Goal: a formation energy of -0.60 eV/atom for Cd4Te3Se (Cm), within 0.02 eV/atom, by choosing the share of Cd replaced by Hg. Method: r2SCAN, run in GPAW. Runs are available only at 0, 25, 50, 75 and 100 %.

The starting point is 50 %. There the value is -0.41 eV/atom. This value is too high. One run does not show which way to go. So a second run is made at 100 %, and it gives -0.23 eV/atom. The last step went the wrong way. So the next run is at 0 %, on the other side. It gives -0.60 eV/atom. The target was -0.60 eV/atom. This result lies within the tolerance, so we stop after three runs.

The table lists every run described above, in the order in which it was made.

| share replaced (%) | formation energy (eV/atom) |
|---|---|
| 50 | -0.41 |
| 100 | -0.23 |
| 0 | -0.60 |